# Searching crystals that contain sulfur for a wanted value of band gap

The exercise asked which of 13 crystals that contain sulfur had a band gap of 0.5 eV, within 0.1 eV. The band gap was calculated with HSE06@PBE in GPAW 26.7.0, one candidate at a time. We took the crystal structures as previously relaxed with PBE+D3(BJ).

For every candidate, the mean atomic mass had been known beforehand. The table below gave it.

| candidate | structure | mean atomic mass (u) |
|---|---|---|
| ZrHfSn2S8 | P3m1 | 64 |
| Bi2S3 | R-3m | 103 |
| Sn2Se3S | Pm | 84 |
| ZrSeS | P2_1/m | 67 |
| In6Te2SeS3 | Cm | 93 |
| MoS2 | P6_3/mmc | 53 |
| Sb2TeS2 | R3m | 87 |
| YBi2SbS6 | Cm | 82 |
| ZrS2 | I4_1/amd | 52 |
| Al5GaTl6Se9S3 | P31m | 93 |
| Bi4Se5S | C2/m | 126 |
| CdS | zinc blende | 72 |
| Bi2Sb2Se3S3 | R3m | 99 |

Earlier data on crystals that contain sulfur showed a higher mean atomic mass mostly paired with a smaller band gap. The next candidate was chosen with this in mind. A first run was made for YBi2SbS6, giving 1.5 eV. Since the last result was too high, a candidate with a higher mean atomic mass was taken. For Bi4Se5S (126 u), 0.5 eV was obtained. The value was close enough to 0.5 eV, and the search stopped with this crystal.